For Bi2Sb2Te3S3 (R3m), the biaxial strain in the (001) plane was sought at which the volume per atom equals 28.44 Å³ to within 0.03 Å³, using CP2K with LDA. Only the settings 0, +1, +2 and +3 % can be used for the runs.

The search was started at 0 %, where a value of 27.73 Å³ was obtained. It is known that stretching a crystal usually gives it more volume. Because the current value is too low, +2 % was chosen next, and it yielded 28.20 Å³. A linear estimate from the last two results places the target near +3.0 %. The closest available setting is +3 %, which gave 28.42 Å³. The target of 28.44 Å³ is thereby met within the tolerance, and the search was stopped.